For ScS (rock salt), we want a bulk modulus of 97.1 GPa (within 1.0 GPa) and ask which share of Sc replaced by Mn gives it. Calculations with PET-OMat-S in UPET were used to find out. Only the settings 0, 25, 50 and 75 % were possible for the runs.

At 25 %, the result is 92.7 GPa. This is lower than we want, and we need a second point to see which way to go. At 0 % we get 97.4 GPa. We stopped here, since this result is within the tolerance. In total the search took two runs. If we interpolate between our runs, the value would be exactly 97.1 GPa at roughly 1.6 %.